Matching a required lattice parameter a within crystals of space group P-1 that contain oxygen

The task is to find, among 8 crystals of space group P-1 that contain oxygen, one whose lattice parameter a equals 4.68 Å within 0.01 Å. Each candidate is calculated in turn with SIESTA 5.4.2 at the optB88-vdW level. For each candidate, the mean atomic mass is available in advance, as shown below.

| candidate | mean atomic mass (u) |
|---|---|
| ZrHf2TiO8 | 52.0 |
| ZrHfTi2O8 | 41.1 |
| HfTa2WO8 | 71.0 |
| H3C4S2NO | 13.2 |
| ZrTiSiSnO8 | 34.5 |
| H3Se2C4NO | 21.7 |
| AuO2F6 | 38.1 |
| HfTaW2O8 | 71.3 |

Earlier results for crystals of space group P-1 that contain oxygen show that a higher mean atomic mass mostly goes with a larger lattice parameter a. This is used to guide the choice of candidates.

For H3C4S2NO, the first candidate, a lattice parameter a of 4.57 Å is calculated.

The value falls short of the target. Next, ZrTiSiSnO8 is chosen for its higher mean atomic mass (34.5 u), and 4.67 Å is obtained.

The target, 4.68 Å, is met by this crystal, which is therefore the one sought.